## Locating the strain along [100] under uniaxial stress at which ZrNbPb2O6 (P4/mmm) reached the desired uniaxial stress

For ZrNbPb2O6 (P4/mmm), the aim was to find the strain along [100] under uniaxial stress at which the uniaxial stress came to 1.562 GPa, to within 0.300 GPa. This was done by calculations with PBEsol, using VASP. No settings other than -2.4, -1.2, +1.2 and +2.4 % could be used for the runs.

A first run was made at -1.2 %. It gave -0.873 GPa. The current result was too low. As more stretching needs more tensile stress, the setting was moved to +1.2 %, where the value came out at 0.842 GPa. A straight line through the two most recent runs met the target at roughly +2.2 %. Since +2.4 % was the nearest available setting, it was taken next. It gave 2.150 GPa. +1.2 % and +2.4 % were neighbouring settings, and the target of 1.562 GPa lay between their results, yet neither came within the tolerance. The closer was +2.4 %, with 2.150 GPa. A straight line between the two results reached the target at about +1.9 %.